**Band gap screening across crystals of three elements**

Which of these 10 crystals of three elements reaches a band gap of 3.8 eV, to within 0.1 eV? Candidates were calculated one by one, HSE06@PBE in GPAW. Geometries come from an earlier relaxation with PBE+D3(BJ). The mean atomic mass of each candidate is already known:

| candidate | structure | mean atomic mass (u) |
|---|---|---|
| AlAuSe2 | Pmn2_1 | 95.47 |
| Sn2Se3S | P2/m | 84.40 |
| W2Se3S | P3m1 | 106.11 |
| WMo3S8 | P6_3/mmc | 60.68 |
| AlB7N8 | Pmm2 | 13.42 |
| Bi2SeS2 | P2/m | 112.21 |
| HfSn2S6 | P-3m1 | 67.59 |
| Sb2TeS2 | R3m | 87.05 |
| Mo4SeS7 | P3m1 | 57.27 |
| Zr2Se3S | Cm | 75.24 |

Previous results for crystals of three elements say that a higher mean atomic mass mostly means a smaller band gap, at least within this group. The search relies on that.

1. Sn2Se3S first: 1.1 eV.
2. That is below target. Next is Mo4SeS7, with a lower mean atomic mass of 57.27 u. Result: 1.1 eV.
3. Too low, so next a crystal with a lower mean atomic mass: AlB7N8 (13.42 u), which gives 3.7 eV.

That is close enough to 3.8 eV to be within the tolerance, so this crystal is the one sought.